We ask at which biaxial strain in the (001) plane the minimum direct gap of Ge2SiN4 (P2_1/m) reaches 3.07 eV, within 0.01 eV, and answer with LDA calculations in GPAW 26.7.0 with local orbitals. Runs are available at 0, +0.8, +1.6 and +2.4 % and at no other setting.

We start at 0 % and obtain 3.14 eV. The opening run at the edge of the range returns a value above the target. That leaves settings on one side only, and +1.6 % comes next, with a result of 2.98 eV. A straight line through the last two runs reaches the target at about +0.70 %. The nearest available setting, +0.8 %, gives 3.07 eV. The value is close enough to the target, so the search concludes after three runs.